A search was made for the strain along [010] under uniaxial stress that brought the mean nearest-neighbour distance of AlCu2Ag (Pm) to 2.566 Å, within 0.001 Å, using calculations with PBEsol in VASP. The calculations were restricted to -1.2, 0, +1.2 and +2.4 %, and no other settings were available.

The first run, at 0 %, gave 2.570 Å. Being too high, the result called for a second run, since one run alone did not indicate the direction. At +2.4 %, the value was 2.561 Å.

The last two results, joined by a straight line, pointed to roughly +1.1 %. Since +1.2 % was the nearest available setting, the run was made there, giving 2.566 Å. The value was within the tolerance, so the search concluded after three runs.